I searched 14 films that contain hydrogen for an ionisation energy of 7.01 eV, allowing 0.10 eV either way, calculating one candidate at a time with PBEsol in GPAW.

Earlier calculations give the band gap for all candidates. I list them below.

| candidate | crystal structure | film | band gap (eV) |
|---|---|---|---|
| Li4PH(001) | I4_1/a | 6.0 Å | 1.513 |
| Ca3H2I4(100) | I4/mmm | 8.9 Å | 3.233 |
| Ba2HF3(11-20) | R3m | 8.7 Å | 3.337 |
| Na2PtH6(110) | Fm-3m | 5.1 Å | 4.020 |
| Y2H2C(11-20) | P-3m1 | 3.6 Å | 0.822 |
| Rb2CaH3F(001) | – | 15 Å, F at the surface | 2.957 |
| NaHO(010) | P2_1/m | 8.4 Å | 2.733 |
| Rb4HCl3(110) | P4/mmm | 9.7 Å | 2.916 |
| BaH2(001) | Pnma | 7.8 Å | 2.530 |
| Mg3H2Cl4(100) | I4/mmm | 7.3 Å | 4.402 |
| K2MgH2F2(001) | I4/mmm | 6.6 Å | 3.460 |
| AlHO2(001) | Pa-3 | 9.5 Å | 4.266 |
| Si3H(111) | – | 9 Å, H-capped, H at the surface | 1.005 |
| Si2Ge2H(010) | – | 13 Å, H-capped, H at the surface | 0.399 |

In my earlier results for films that contain hydrogen, those with a larger band gap mostly also have a higher ionisation energy. I used this to guide the choice, but only within films that contain hydrogen.

For the first candidate, Ca3H2I4(100), I obtained 6.23 eV.

The result was below the target, so the next run was Na2PtH6(110), with its larger band gap of 4.020 eV. It gave 6.04 eV.

Here Na2PtH6(110) went the wrong way, contrary to the rule of thumb. Clearly more than the band gap matters, and I went on from there. Since the result was too low, the next candidate needed a larger band gap. I chose Mg3H2Cl4(100), with 4.402 eV, and got 7.36 eV.

A straight line through the last two results puts the target at a band gap of about 4.301 eV. Of the candidates left, AlHO2(001) comes nearest with 4.266 eV, and it gave 7.00 eV.

This crystal is the one I was looking for, so the search ends here.